Here the task is to find which biaxial strain in the (0001) plane gives RhRu9 (P-6m2) a strain normal to the plane of 1.198 %, within 0.100 %, and GFN1-xTB calculations in tblite do the work. What we have to work with is a fixed set of settings, namely -2.4, -1.2, +1.2 and +2.4 %.

The first run is at +2.4 %, and it comes out at -1.203 %. What we have so far is too low. Physics helps here: a crystal that is stretched in a plane usually gets thinner across it. Following that, the next setting is +1.2 %, and it gives -0.598 %. Drawing a straight line through the last two points puts the target near -2.4 %, so we go to -2.4 %, the closest available setting, and get 1.268 %. This lands close enough to 1.198 %, so we are done after three runs.

The following table lists each of these runs, from the first one to the last.

| strain (%) | normal strain (%) |
|---|---|
| 2.4 | -1.203 |
| 1.2 | -0.598 |
| -2.4 | 1.268 |